### Dependence of the volume per atom of CdSe (wurtzite) on the pressure

At which pressure does the volume per atom of CdSe (wurtzite) come to 26.0 Å³, within 0.1 Å³? I answered this with calculations using bond-order in LAMMPS 22 Jul 2025. Only 0, 2, 4 and 6 GPa can be used as settings.

Starting at 0 GPa, I obtain 27.6 Å³. I found the value to be too high. As pressure lowers the volume per atom, the next setting to try was 4 GPa, and it gave 26.0 Å³. This meets the target: at 4 GPa, the value is 26.0 Å³.